**Finding a target band gap among crystals of four elements**

Among 9 crystals of four elements, a band gap of 0.651 eV (tolerance 0.100 eV) is sought. Each candidate is calculated in turn with PBEsol using GPAW 26.7.0.

From earlier calculations, the formation energy values are as follows.

| candidate | structure | formation energy (eV/atom) |
|---|---|---|
| Lu2ScTaO7 | Ama2 | -3.3922 |
| Si4Ge3Sn2C3 | Cm | 0.4462 |
| Al3InSbAs3 | Ima2 | -0.2766 |
| MnZnTeSe | Cm | -0.1653 |
| SrCaMg2O8 | P-1 | -1.8296 |
| Mg4TiSnO8 | P2/m | -2.5958 |
| YScAl2N4 | Fmmm | -1.4432 |
| Fe9CoPdPt | Pm | 0.0242 |
| MgCu2SeS2 | I-4m2 | -0.5313 |

Earlier results for crystals of four elements show that those with a higher formation energy mostly have a smaller band gap. This guides the choice. Starting with Si4Ge3Sn2C3 gives a band gap of 0.000 eV. Since the value is below the target, a candidate with a lower formation energy follows: Al3InSbAs3, at -0.2766 eV/atom. Result: 0.612 eV. The target value 0.651 eV is met by this crystal, and the search stops.